Candidates are calculated one after another until one has a band gap of 6.57 eV, within 0.20 eV. The pool holds 12 crystals that contain aluminium. The method is HSE06@PBE in GPAW. Before these calculations, all structures were relaxed with PBE.

For each candidate, the mean atomic mass is known in advance:

| candidate | mean atomic mass (u) |
|---|---|
| AlP3O9 (Cc) | 20.3 |
| AlGa2B3P3N3 (P31m) | 27.8 |
| Al2Ga2InAs5 (Imm2) | 68.3 |
| Al3SbAs2 (I-4m2) | 58.8 |
| LuAl2BiO6 (R3) | 53.4 |
| Al2O3 (Pna2_1) | 20.4 |
| Al4Ga3As6P (Cm) | 57.0 |
| SrMgTaAlO6 (F-43m) | 41.6 |
| AlBP2 (P3m1) | 24.9 |
| Al2CdS4 (I-4) | 42.1 |
| Al3AsP2O12 (C2) | 22.8 |
| AlGaIn2As2P2 (Cm) | 67.3 |

Earlier results for crystals that contain aluminium show a trend. Those with a higher mean atomic mass mostly have a smaller band gap. This guides the choice of candidate.

The calculation for AlGa2B3P3N3 comes first. Its band gap is 1.54 eV. The target is higher. Hence AlP3O9 is tried, whose mean atomic mass is lower at 20.3 u. Its value is 7.65 eV. The last two results, joined by a straight line, suggest a mean atomic mass of about 21.6 u. Among those left, Al3AsP2O12 (22.8 u) is closest, and it gives 6.41 eV. This result meets the target of 6.57 eV. The search ends with this crystal.